## Adjusting the biaxial strain in the (111) plane to reach a target mean nearest-neighbour distance in Co3O4 (Fd-3m)

The task was to determine the biaxial strain in the (111) plane that brings the mean nearest-neighbour distance of Co3O4 (Fd-3m) to 1.8837 Å within 0.0010 Å. I used PBEsol in VASP for this. Only the settings -2.25, -1.5, -0.75 and 0 % can be run, and no values in between.

The starting point was 0 %, where the result was 1.8997 Å. It is known that stretching a crystal usually moves its atoms apart. As the value was too high, the next run used −1.5 %, and the result was 1.8867 Å. The value moved toward the target without reaching it. Continuing in the same direction, the run at −2.25 % gave 1.8804 Å. The target of 1.8837 Å falls between the results for the neighbouring settings −2.25 % and −1.5 %. Since neither result is within the tolerance, no setting qualifies. The best available is −1.5 %, with 1.8867 Å, and a linear estimate between the two results gives about −1.86 %.